Problem: find one of 13 crystals of space group P4/mmm with a bulk modulus of 81.1 GPa, allowing 3.0 GPa. Calculations use PBE+D3 in CP2K 2026.2, one candidate at a time. Earlier calculations give the following values of mean nearest-neighbour distance for the candidates.

| candidate | mean nearest-neighbour distance (Å) |
|---|---|
| GaAlAs2 | 2.6546 |
| K4HF3 | 2.6949 |
| SrLi4Se2I2 | 2.6822 |
| Mg3ZnSe2S2 | 2.6632 |
| LiAgBrCl | 2.7587 |
| NaLaBiI | 3.2567 |
| GaAlP2 | 2.5402 |
| Li4PbSe2I2 | 2.6750 |
| GaAlN2 | 2.0808 |
| K4HI3 | 3.1624 |
| NaLaSbI | 3.2107 |
| Rb2IBr | 3.7443 |
| PbBi | 3.5022 |

Earlier results for crystals of space group P4/mmm show that those with a larger mean nearest-neighbour distance mostly have a lower bulk modulus. This guides the choice of the next candidate.

For NaLaBiI, the first candidate, the calculation gives 35.4 GPa. The result falls short of the target. We therefore choose LiAgBrCl, whose mean nearest-neighbour distance is smaller (2.7587 Å), and obtain 38.5 GPa. The result is below target, so a smaller mean nearest-neighbour distance is called for. GaAlP2 has 2.5402 Å and comes out at 97.6 GPa. A straight line through the last two results puts the target at a mean nearest-neighbour distance of about 2.6012 Å. Of the remaining candidates, GaAlAs2 comes nearest (2.6546 Å). It gives 79.7 GPa. The result meets the target of 81.1 GPa, so this is the crystal that was looked for.